Finding a crystal with a chosen change in volume per atom among point defects in crystals that contain nitrogen

Calculations with PBE in VASP 6.6.1 are used to find, among 10 point defects in crystals that contain nitrogen, one whose change in volume per atom is 2.75 % within 0.10 %. Candidates are taken one at a time.

Previous calculations give the distance to the site's neighbours for each of the candidates. These values are set out in the table that follows.

| candidate | crystal structure | defect | mean distance to neighbours (Å) |
|---|---|---|---|
| BaSi6N8 | Imm2 | S-doped, cell of 30 atoms | 2.1215 |
| MgGeN2 | R-3m | In-doped, cell of 28 atoms | 2.2761 |
| YSc2Al2N5 | R3m | Hf-doped, cell of 40 atoms | 2.2110 |
| GaN | zinc blende | As-doped, cell of 54 atoms | 2.2618 |
| Nb2MoCN2 | P-6m2 | In-doped, cell of 24 atoms | 2.3130 |
| Y3Sc2Al2N7 | R3m | S-doped, cell of 42 atoms | 2.4981 |
| Sc3AlN4 | R-3m | 16.7% Cd | 2.4185 |
| Al2Ga3InN6 | Cm | O-doped, cell of 24 atoms | 2.0860 |
| ScGaN2 | R-3m | Pb-doped, cell of 28 atoms | 2.3748 |
| Hf3Si3N8 | R3 | 6.25% C | 1.9084 |

Previous work on point defects in crystals that contain nitrogen shows that a larger distance to the site's neighbours usually goes with a larger change in volume per atom. Within point defects in crystals that contain nitrogen, this serves as a guide when choosing which candidate to calculate. The first candidate is Hf-doped YSc2Al2N5, with a change in volume per atom of -0.13 %. The result is below the target, which points to a crystal with a larger distance to the site's neighbours. Sc3AlN4 with 16.7% Cd, whose distance to the site's neighbours is 2.4185 Å, gives 2.83 %. The search therefore ends here, after two runs, with this crystal as the answer.